At what biaxial strain in the (0001) plane does the volume per atom of AcN (wurtzite) reach 25.24 Å³, to within 0.01 Å³? We answer this with calculations using PET-OMat-S in UPET 0.3.1. The setting cannot be varied freely here, because results can be obtained at -0.75, 0, +0.75 and +1.5 % and at no other values.

Our first run is made at 0 %, and it gives 25.16 Å³.
At this stage the value is too low. It is known that stretching a crystal usually gives it more volume, and so the setting +1.5 % should bring the value closer to the target. The run gives 25.31 Å³.
The straight line through the two latest runs meets the target at about +0.80 %. Taking the nearest available setting, +0.75 %, we find 25.24 Å³.
This is within the tolerance of the target, so the search ends here.